## Change in volume per atom screening across iron-doped crystals that contain nitrogen

Among 13 iron-doped crystals that contain nitrogen, I searched for a change in volume per atom of 2.5 % within 0.1 %, running r2SCAN in the unnamed code for one candidate at a time. Each candidate already has a calculated distance to the site's neighbours from earlier work. These are the values:

| candidate | crystal structure | defect | mean distance to neighbours (Å) |
|---|---|---|---|
| GaAlN2 | P3m1 | Fe-doped, cell of 32 atoms | 1.96 |
| AlIn3N4 | P-43m | Fe-doped, cell of 32 atoms | 1.99 |
| GaN | wurtzite | Fe-doped, cell of 48 atoms | 1.97 |
| Ti2GaN | P6_3/mmc | Fe-doped, cell of 32 atoms | 2.87 |
| AlGa2In3N6 | P3m1 | Fe-doped, cell of 36 atoms | 2.01 |
| Mn3N2 | I4/mmm | Fe-doped, cell of 40 atoms | 2.11 |
| Ga3AlN4 | Cm | Fe-doped, cell of 32 atoms | 1.96 |
| NbN | WC type | Fe-doped, cell of 36 atoms | 2.27 |
| Al3BN4 | Cmc2_1 | Fe-doped, cell of 48 atoms | 1.93 |
| BN | wurtzite | Fe-doped, cell of 72 atoms | 1.82 |
| ZnGeN2 | P3m1 | Fe-doped, cell of 36 atoms | 1.99 |
| HfTi2CN2 | Imm2 | Fe-doped, cell of 30 atoms | 2.24 |
| Ge3N4 | P6_3/m | Fe-doped, cell of 42 atoms | 1.86 |

Previous results for iron-doped crystals that contain nitrogen say that a larger distance to the site's neighbours mostly means a smaller change in volume per atom, at least within this group. The search relies on that.

Starting with Fe-doped GaN, the change in volume per atom comes out as 0.2 %. Below target, so the next candidate has a smaller distance to the site's neighbours: Fe-doped BN at 1.82 Å. It gives 2.5 %. This crystal meets the target within the tolerance. Total: two runs.